**Strain along [010] under uniaxial stress required for a target volume per atom in B2PN (Cm)**

Calculations with LDA in SIESTA determine the strain along [010] under uniaxial stress at which B2PN (Cm) has a volume per atom of 9.448 Å³, to within 0.009 Å³. Runs are available only at -1.5, -0.75, 0, +0.75 and +1.5 %.

The first run, at +0.75 %, gives 9.591 Å³. The last result was too high. Given that stretching a crystal usually gives it more volume, 0 % is chosen next. It yields 9.543 Å³. By a linear estimate the target lies at about -1.48 %. The next run is at the nearest available setting, -1.5 %: 9.453 Å³. The target was 9.448 Å³. This result is within tolerance, and the search stops here.